Searching among crystals that contain gallium for a target volume per atom

The aim is to find which of 11 crystals that contain gallium has a volume per atom of 22.27 Å³ within 0.60 Å³. Calculations with SevenNet-l3i5 in SevenNet treat the candidates one after the other. The following table gives the known mean atomic mass of each candidate.

| candidate | structure | mean atomic mass (u) |
|---|---|---|
| ScAlGaN3 | I4mm | 30.61 |
| Ga2SbAs | P-6m2 | 84.03 |
| GaInTeSe | Ima2 | 97.78 |
| GaAl3As4 | P2/m | 56.29 |
| GaInSbP | Cm | 84.32 |
| AlGa3In2N6 | P3m1 | 45.82 |
| YSc3GaN5 | Cm | 36.35 |
| Lu3GaO6 | R-3 | 69.06 |
| Sc2AlGaIn2N6 | Cm | 41.69 |
| Y2VGaO7 | Cm | 37.32 |
| Al2GaInN4 | P-42m | 36.82 |

Earlier results for crystals that contain gallium show that those with a higher mean atomic mass mostly have a larger volume per atom, and this guides the choice of candidates. The search begins with Sc2AlGaIn2N6, which yields 13.78 Å³. The result lies below the target, which points to Lu3GaO6 with its higher mean atomic mass of 69.06 u. It yields 12.92 Å³. With Lu3GaO6, the value moves the wrong way, which shows that factors besides the mean atomic mass matter. We proceed with further candidates. A higher mean atomic mass should raise the result, so we calculate GaInTeSe, with 97.78 u, and find 29.50 Å³. From a straight line through the two most recent results, the target corresponds to a mean atomic mass of about 85.26 u. The closest remaining crystal is GaInSbP (84.32 u), with a result of 27.97 Å³. To bring the value down, we move to Ga2SbAs, which has a lower mean atomic mass (84.03 u). Its result is 22.48 Å³. This crystal is therefore the one we look for, and the search ends.